## Finding the strain along [100] under uniaxial stress that gives Rb4SiO4 (P-1) a wanted volume per atom

Our aim is to tune the strain along [100] under uniaxial stress until the volume per atom of Rb4SiO4 (P-1) equals 19.702 Å³ within 0.010 Å³, with every step computed using PBEsol in GPAW 26.7.0. A run is possible at each of -3, -2, -1 and 0 %, and these are the only settings we can use.

Starting at 0 %, we obtain 19.875 Å³.

The result up to this point is too high. It is known that stretching a crystal usually gives it more volume, so the setting has to be shifted accordingly, and with −1 % the calculation gives 19.794 Å³.

A straight line through the last two runs reaches the target at about −2.1 %. The nearest available setting is −2 %, and there the result is 19.703 Å³.

This meets the target of 19.702 Å³ within the tolerance, and so the search is finished.